Selection of a crystal from single layers by its electron affinity

This section identifies a crystal among 10 single layers whose electron affinity equals 3.700 eV within 0.070 eV. Each candidate is calculated in turn with revTPSS in VASP 6.6.1. The crystal structures come from a prior relaxation with PBEsol. Earlier calculations provide the band gap of each candidate, listed in the following table.

```
candidate  band gap (eV)
As2S3              2.159
Al4P3N             1.486
As2Se2S            1.697
CrSnTe3            0.224
AgBr               1.964
AuBr               0.409
Ti2SeS3            0.362
GaS                2.573
CuBr               1.720
GaSbS3             1.321
```

The choice of candidates follows a trend seen in earlier results for single layers. In these, a larger band gap usually comes with a smaller electron affinity.

Our first calculation, for GaSbS3, gives 4.635 eV. The value exceeds the target. We therefore choose As2S3, whose band gap is larger at 2.159 eV, and obtain 3.675 eV. The value matches the target of 3.700 eV within the tolerance, so this crystal ends the search after two runs.